**Finding the pressure that gives TiSi2O6 (C222) the minimum direct gap I want**

The aim is to locate the pressure for which the minimum direct gap of TiSi2O6 (C222) comes to 4.26 eV within 0.03 eV, using PBE+D2 in Quantum ESPRESSO. The crystal structures were relaxed beforehand with PBE. Only 0, 3, 6 and 12 GPa are available as settings for the runs.

The first run, at 0 GPa, gives 4.17 eV. The first run used the setting at the very end of the range, and its result was too low, so the search continued with the settings on the only side left, beginning with 3 GPa. It gave 4.33 eV. The target of 4.26 eV lies between the results for 0 GPa and 3 GPa, which are neighbouring settings, but neither result is within the tolerance. The closest is 3 GPa at 4.33 eV, and a straight line between the two results would reach the target at about 1.7 GPa.